## Tuning the volume per atom of Cu2AsCl (P-6m2) by pressure

We look for the pressure that brings the volume per atom of Cu2AsCl (P-6m2) to 18.7 Å³, within 0.1 Å³, calculating each setting with PBE+D3(BJ) in VASP. We can only run the calculations at 0, 2, 4, 6 and 8 GPa.

The search opens with a run at 8 GPa, which gives 17.2 Å³. Our value is too low, and pressure lowers the volume per atom. The search therefore moves to 6 GPa, where we get 17.6 Å³.

A straight line through the last two runs reaches the target at about 0.5 GPa. The nearest available setting is 0 GPa, which gives 19.6 Å³. Following a straight line through the two latest results, the target should lie near 2.7 GPa. The run at 2 GPa, the nearest setting, gives 18.7 Å³. This meets the target of 18.7 Å³ within the tolerance. The search is complete.